The aim of this series of runs is to find the strain along [001] under uniaxial stress at which the volume per atom of MgZnO2 (Pmn2_1) reaches 12.226 Å³, within 0.010 Å³. Each run is a MACE-MPA-0 calculation in MACE 0.3.16. Because runs are possible only at -1.5, 0, +1.5 and +3 %, any setting outside this list lies beyond what the data set can address.

The first run, at −1.5 %, gives 12.184 Å³.

The result up to here was too low. Given that stretching a crystal usually gives it more volume, the appropriate next setting was +1.5 %, and it gave 12.333 Å³.

Drawing a straight line through the two most recent results puts the target at about −0.7 %. The closest setting that can be used is 0 %, which gives 12.256 Å³.

No setting met the tolerance. −1.5 % and 0 % are neighbouring settings whose results lie on either side of the target of 12.226 Å³, but neither comes close enough. The closer of the two is 0 %, with 12.256 Å³, and a straight line between the two results reaches the target at about −0.6 %.